### TiO2 (I4_1/amd) with the biaxial strain in the (001) plane varied to match a required band gap

For TiO2 (I4_1/amd), the question was which biaxial strain in the (001) plane would bring the band gap to 3.37 eV, within 0.02 eV. Runs with G0W0@PBEsol in VASP 6.6.1 were made to settle it. Before these calculations, the crystal structures had been relaxed with PBE. Only -1.2, 0, +1.2 and +2.4 % were open to calculation, so the answer had to be chosen from among these values.

The search started with a run at 0 %, which gave 3.62 eV. As the first value was too high and its trend unknown, a second run was made at −1.2 %, which gave 3.77 eV.

The linear estimate from the last two runs was about +2.0 %. The closest setting available was +2.4 %, and it gave 3.37 eV. This was within the tolerance of the target, and the search ended after three runs.